**Pressure required for a target volume per atom in InAg2 (P6_3/mmc)**

This memo describes a search for the pressure at which InAg2 (P6_3/mmc) has a volume per atom of 17.8 Å³, within 0.1 Å³. Each run is a calculation with PET-OMat-S in UPET. Runs are possible at 0, 2.5, 5 and 10 GPa and at no other setting.

We start at 0 GPa, which gives 19.8 Å³.

With the result too high, the choice of the next setting follows from the fact that pressure lowers the volume per atom. Running 5 GPa gives 18.6 Å³.

A linear estimate from the last two runs puts the target at about 8.3 GPa. We run the nearest available setting, 10 GPa, and get 17.8 Å³.

That is within the accepted range of the target, so the search finishes here.